Sought: the share of Se replaced by S that gives Zn3Be2Te3Se2 (R3m) a density of 4.84 g/cm³, within 0.02 g/cm³. All runs were made with PBE in the unnamed plane-wave code. No settings other than 0, 25, 50, 75 and 100 % were considered in the calculations.

A first run is made at 50 %. It gives 4.94 g/cm³. The value is too high. Since one run does not show which way to go, a second run is made at 0 %. It gives 5.12 g/cm³. A linear estimate through the last two results gives about 78 %. The closest available setting, 75 %, is used next and yields 4.85 g/cm³. This value lies within the tolerance, so the search was concluded after three runs.

In the table below, the runs described above are given in chronological order.

| share replaced (%) | density (g/cm³) |
|---|---|
| 50 | 4.94 |
| 0 | 5.12 |
| 75 | 4.85 |